Using PBE in VASP, we look for the share of Ge replaced by C that brings the volume per atom of Si3Ge2Sn (Cm) to 19.6 Å³, allowing a tolerance of 0.4 Å³. It should be kept in mind that the calculations were restricted to 0, 25, 50, 75 and 100 %.

We begin at 0 %, where the calculation yields 23.8 Å³. Starting from an end setting, the search obtained a value above the target, so only settings on the opposite side remain under consideration. Of these, 50 % is taken next and gives 19.3 Å³. That result is close enough to the target, so no further runs are needed. In total the search took two runs.